Here it is shown how one of 13 crystals of 5 elements can be found with a Debye temperature within 20.00 K of 265.52 K. Each calculation is made with PBEsol in VASP 6.6.1 and covers a single candidate. The mean atomic mass of each candidate is already known and is listed in the following table.

```
candidate,mean atomic mass (u)
Ga2CuPSeS (C222_1),57
Ba3Al3SiGe2H3 (R3),56
Al5GaAsPN4 (P3),31
In2CdSnAs2P2 (Fmm2),84
AlGaIn2SeS3 (Pm),63
Ba2SrAl3Ge3H3 (R3),55
Li2HgSiTe3S (Cm),82
ZnAlGaSiAs4 (I-4),61
Al3GaSb2AsP (Pm),63
Zn2AlGa2InO8 (C2/m),39
Mg3ZnCd2Se3S3 (P31m),58
Na2HgSnSe3S (Cm),79
NaTiSnBiO6 (R3),49
```

Among crystals of 5 elements, a higher mean atomic mass has mostly been found together with a lower Debye temperature in earlier results. The search is guided by this rule.

To begin with, the Debye temperature of NaTiSnBiO6 is calculated. It is 459.45 K. The value is too high. The next candidate is therefore Na2HgSnSe3S, whose mean atomic mass of 79 u is higher, and 141.64 K is found for it. The value is too low. The next candidate is therefore AlGaIn2SeS3, whose mean atomic mass of 63 u is lower, and 259.89 K is found for it. This crystal is therefore the one that was looked for, and the search is complete.